The aim was to find the share of Zn replaced by Mg for which the volume per atom of Zn4CdTe5 (Cm) equals 32.4 Å³ to within 0.2 Å³. To this end, PET-OMat-S calculations were run with UPET. The accessible settings are restricted to 0, 37.5, 50, 75 and 100 %, and no runs are possible at any other value.

Initially, 100 % was used, and 34.9 Å³ was obtained. A value above the target was obtained in the first run, which used a setting at one end of the range. The search is therefore continued on the one remaining side, with 75 %. The result is 33.9 Å³.

Drawing a straight line through the last two points yields about 38 % for the target. The next run was therefore performed at 37.5 %, giving 32.4 Å³. The target of 32.4 Å³ is thus met within the tolerance, and the search is ended after three runs.